Find the biaxial strain in the (001) plane for which the band gap of ScPb2SbO6 (Fm-3m) equals 2.47 eV, within 0.03 eV. The calculations use PBE and run in SIESTA. Structure relaxation was done earlier, with PBEsol. A calculation is possible at 0, +1.5, +3 and +4.5 %, but at no other setting.

The first run is at 0 %. It gives 2.71 eV. The first run used a setting at one end of the range, and its value is too high. Only settings on one side remain. The next run uses +1.5 %. It gives 2.49 eV. This meets the target of 2.47 eV within the tolerance. The search took two runs.